# Biaxial strain in the (0001) plane as a handle on the density of AlGa5In2N8 (P3m1)

The goal is to find the biaxial strain in the (0001) plane at which the density for AlGa5In2N8 (P3m1) comes to 5.81 g/cm³, within 0.01 g/cm³. I ran PBE calculations in Quantum ESPRESSO 7.5 at several settings. Only -1.6, -0.8, 0, +0.8 and +1.6 % are available as settings for the runs, so intermediate values can't be checked directly.

Starting at −0.8 %, the result is 5.95 g/cm³. The current value is too high, and stretching a crystal usually lowers its density. That makes 0 % the sensible next step. It gave 5.88 g/cm³.

Going by a straight line through the previous two points, the target should be near +0.80 %. At +0.8 %, the nearest setting on offer, the result is 5.81 g/cm³. Good enough, as it's inside the tolerance, and the search ends there.